The search covers 10 indium-doped crystals. Target: a maximum gap near the Fermi level of 4.667 eV, within 0.090 eV. Each candidate is calculated in turn, with r2SCAN+D3(BJ) in the unnamed plane-wave code.

Known values of the distance to the site's neighbours, from earlier calculations, are as follows:

| candidate | crystal structure | defect | mean distance to neighbours (Å) |
|---|---|---|---|
| CdCl2 | P-4m2 | In-doped, cell of 24 atoms | 2.611 |
| ZnCu2SiS4 | Pmn2_1 | In-doped, cell of 32 atoms | 2.624 |
| ZrPdSn | half-Heusler | In-doped, cell of 24 atoms | 2.759 |
| Sb2AsS2 | C2/m | In-doped, cell of 30 atoms | 2.615 |
| Hf2SnSe3S3 | P3m1 | In-doped, cell of 36 atoms | 2.618 |
| AlGa7Se5S3 | P3m1 | In-doped, cell of 48 atoms | 2.542 |
| Mg2PN3 | Cmc2_1 | In-doped, cell of 48 atoms | 2.306 |
| Mg3BiSb | P3m1 | In-doped, −0.8% biaxial strain in the (0001) plane, cell of 30 atoms | 3.180 |
| MgGeN2 | Pna2_1 | In-doped, cell of 32 atoms | 2.102 |
| Si3SnO8 | Immm | In-doped, cell of 48 atoms | 2.042 |

Earlier results for indium-doped crystals show a trend. Those with a larger distance to the site's neighbours mostly have a smaller maximum gap near the Fermi level. This guides the choice. In-doped AlGa7Se5S3 is calculated first. It gives 1.565 eV. The result falls short of the target. So the search moves to a smaller distance to the site's neighbours, picking In-doped Si3SnO8 (2.042 Å). The result is 4.682 eV. This crystal meets the target of 4.667 eV. The search stops.